The problem is to find which of 11 crystals that contain magnesium has an elastic constant C11 of 117.91 GPa, within 2.00 GPa. The elastic constant C11 is calculated with PBEsol in VASP 6.6.1, for one candidate at a time. The volume per atom of each candidate is known from earlier calculations and is listed in the following table.

| candidate | structure | volume per atom (Å³) |
|---|---|---|
| CsMgBi | P4/nmm | 37.386 |
| LiMg2Pt | Heusler | 16.121 |
| MgZnPI | P3m1 | 27.793 |
| MgHgSe2 | P6_3mc | 27.584 |
| Mg2Cd2TeSe3 | P3m1 | 28.811 |
| Y3Mg2In | P-3m1 | 25.980 |
| MgZnCu2 | Heusler | 13.446 |
| MgPbTeSe | R3m | 26.919 |
| SrMg2Bi2 | P-3m1 | 31.348 |
| MgHfO3 | R-3 | 11.344 |
| MgS3 | P-42_1m | 22.610 |

Earlier results for crystals that contain magnesium show that those with a larger volume per atom mostly have a lower elastic constant C11. This guides the choice of the next candidate. The first candidate is SrMg2Bi2. Its elastic constant C11 comes out as 70.01 GPa. Since the value is too low, the next candidate should have a smaller volume per atom. We choose Y3Mg2In (25.980 Å³), which gives 109.19 GPa. This is too low, so a crystal with a smaller volume per atom is taken next: MgS3, with a volume per atom of 22.610 Å³. It gives 99.10 GPa. Contrary to the guide, the value for MgS3 departs from the target. The volume per atom does not account for everything, and the search is continued. As the result is too low, we proceed to LiMg2Pt, whose volume per atom of 16.121 Å³ is smaller. The calculation gives 101.69 GPa. Too low a value calls for a smaller volume per atom. The next candidate is MgZnCu2, at 13.446 Å³, and it yields 118.32 GPa. The result matches the target of 117.91 GPa within the tolerance, so this is the crystal we were looking for.